The target is a mean nearest-neighbour distance of 3.06 Å, within 0.04 Å, among 11 crystals that contain lanthanum. We evaluate the candidates singly with PET-MAD-S 1.6 in UPET.

The known mean atomic mass of all candidates appears in the table below.

```
candidate,structure,mean atomic mass (u)
RbLaS2,R-3m,72.1
BaLaCd10,Pmmm,116.7
LaAlO3,Imma,42.8
LaAlSi,I4_1md,64.7
LaMgAg2,Heusler,94.7
La3Ag2Au2Sn4,Imm2,136.5
LaN2,fluorite,55.6
La3Cd2Hg,P-3m1,140.4
Li2La2Si2Ge,Cmc2_1,60.1
LaAl8Cu4,I4/mmm,46.8
LaScO3,Pnma,46.4
```

Among crystals that contain lanthanum, a higher mean atomic mass mostly goes with a larger mean nearest-neighbour distance, according to earlier results. The search uses this to pick the next candidate.

For LaAl8Cu4, the first candidate, we obtain a mean nearest-neighbour distance of 2.64 Å.

The value falls short, so we move to LaMgAg2, with a higher mean atomic mass of 94.7 u. It returns 3.13 Å.

The result exceeds the target. We therefore pick RbLaS2, whose mean atomic mass is lower at 72.1 u, and obtain 3.03 Å.

That matches the target of 3.06 Å, and the search stops after three runs.